## Search among films that contain aluminium for a wanted electron affinity

One candidate at a time, the electron affinity is calculated with r2SCAN in VASP 6.6.1 until one of 11 films that contain aluminium gives 4.2 eV within 0.1 eV.

Mean nearest-neighbour distance of each candidate, from earlier calculations:

| candidate | crystal structure | film | mean nearest-neighbour distance (Å) |
|---|---|---|---|
| NbAlO4(001) | C2/m | 6.2 Å | 1.8592 |
| AlIn2Sb3(100) | I-4m2 | 4.5 Å | 2.7169 |
| CaLaAlO4(100) | I4mm | 7.4 Å | 2.0115 |
| GaAlAs2(100) | Pmn2_1 | 8.0 Å | 2.4317 |
| AlInAs2(11-20) | R3m | 6.3 Å | 2.4859 |
| AlIn2P3(010) | Cc | 7.0 Å | 2.3973 |
| ScAlO3(11-20) | R-3 | 5.0 Å | 1.8638 |
| Al2In2BP5(010) | Cm | 3.8 Å | 2.1705 |
| Sc3Al2N5(100) | C2/m | 17.6 Å | 2.0498 |
| Al2SbP(11-20) | R3m | 16.6 Å | 2.4327 |
| AlCdAsSe(11-20) | R3m | 4.1 Å | 2.4278 |

For films that contain aluminium, mean nearest-neighbour distance and electron affinity have mostly risen together in earlier results: a larger mean nearest-neighbour distance, a larger electron affinity. Candidates are picked accordingly. First run on NbAlO4(001): 3.0 eV. A larger mean nearest-neighbour distance should raise the result. Candidate Al2In2BP5(010) (2.1705 Å) gives 3.7 eV. The last two results, joined by a straight line, place the target near a mean nearest-neighbour distance of 2.3929 Å. Of the remaining candidates, AlIn2P3(010) (2.3973 Å) is closest. Result 3.7 eV. Being below the target, this result points to a crystal with a larger mean nearest-neighbour distance. Al2SbP(11-20), whose mean nearest-neighbour distance is 2.4327 Å, gives 4.2 eV. That matches the target within tolerance. The search ends with this crystal.